Using SIESTA 5.4.2 with WC, the maximum zone-centre phonon frequency without LO shift is calculated for one of 10 crystals that contain lithium after another, until one comes within 10.00 cm⁻¹ of 287.94 cm⁻¹. The table below lists the mean nearest-neighbour distance of each candidate, taken from earlier calculations.

| candidate | structure | mean nearest-neighbour distance (Å) |
|---|---|---|
| Li2CrSe2 | P-4m2 | 2.548 |
| Rb2LiLuCl6 | R-3m | 2.740 |
| Cs2LiSbI6 | Fm-3m | 3.136 |
| Li2AgF3 | P6_3/mcm | 2.095 |
| NaLiAu2Se2 | P4mm | 2.852 |
| LiGa | Fd-3m | 2.684 |
| Li2TaSe2 | P-4m2 | 2.575 |
| Li4AsH | I4_1/a | 1.969 |
| LiIn | Fd-3m | 2.958 |
| LiAl | Fd-3m | 2.750 |

For crystals that contain lithium, earlier results point to a simple pattern: the mean nearest-neighbour distance and the maximum zone-centre phonon frequency without LO shift tend to move in opposite directions. A larger mean nearest-neighbour distance mostly means a lower maximum zone-centre phonon frequency without LO shift, and the choice follows from that.

Starting with Li2AgF3, the calculation gives 534.39 cm⁻¹.

To bring the value down, a crystal with a larger mean nearest-neighbour distance is needed. Li2CrSe2, with a mean nearest-neighbour distance of 2.548 Å, gives 412.27 cm⁻¹.

The last two results, joined by a straight line, suggest a mean nearest-neighbour distance of about 3.009 Å. Next is therefore LiIn, at 2.958 Å, the nearest remaining candidate, giving 290.13 cm⁻¹.

That is close enough to 287.94 cm⁻¹, which makes this the crystal the search was after.